Search among crystals of two elements for a target mean nearest-neighbour distance

Among 10 crystals of two elements, a mean nearest-neighbour distance of 2.5611 Å (tolerance 0.0300 Å) is sought. Each candidate is calculated in turn with LDA using VASP.

The mean atomic mass of each candidate is already known and is listed below.

| candidate | structure | mean atomic mass (u) |
|---|---|---|
| GePb | zinc blende | 139.91 |
| AuSn | NiAs type | 157.84 |
| Al5Co2 | C2/m | 36.11 |
| MgAg3 | I4/mmm | 86.98 |
| Al3W2 | I4/mmm | 89.73 |
| Ta5Si3 | I4/mcm | 123.63 |
| In2O | Pn-3m | 81.88 |
| GeO2 | I4_1/amd | 34.88 |
| Ru5Mo3 | R32 | 99.15 |
| CoPd | CsCl type | 82.68 |

For crystals of two elements, previous results link a higher mean atomic mass to a larger mean nearest-neighbour distance in most cases, which informs the next choice.

1. For GePb, the first candidate, the mean nearest-neighbour distance comes out as 2.7108 Å.
2. Since the value is above the target, a candidate with a lower mean atomic mass follows: Ta5Si3, at 123.63 u. Result: 2.5404 Å.

This crystal meets the criterion, so no further candidates are checked.